### Search among crystals that contain selenium for a prescribed band gap

From a set of 9 crystals that contain selenium, a crystal with a band gap of 0.452 eV, within 0.060 eV, is to be found by successive PBEsol calculations with GPAW 26.7.0. The following table lists the candidates together with their formation energy, taken from earlier calculations.

```
candidate           formation energy (eV/atom)
HgAl2Se4 (I-4)                          -0.674
Mg4Se3S (Cc)                            -1.268
Al4P2TeSe (Fmm2)                        -0.144
Cd5HgSe3S3 (Cm)                         -0.532
AlGaCu2Te2Se2 (C2)                      -0.381
MgCd3Se2S2 (Amm2)                       -0.774
AgBiSe2 (I4_1/amd)                      -0.204
BaTiAg2Se4 (I222)                       -0.923
Mg2PbSe3 (P-3m1)                        -0.987
```

Among crystals that contain selenium, a smaller band gap has mostly been found together with a higher formation energy in earlier work. The selection is guided accordingly.

The first candidate, MgCd3Se2S2, yields a band gap of 1.069 eV. The value exceeds the target, so a candidate with a higher formation energy is chosen. For Cd5HgSe3S3 (-0.532 eV/atom), 0.438 eV is obtained. This result is within the tolerance, so this crystal was identified as the one sought.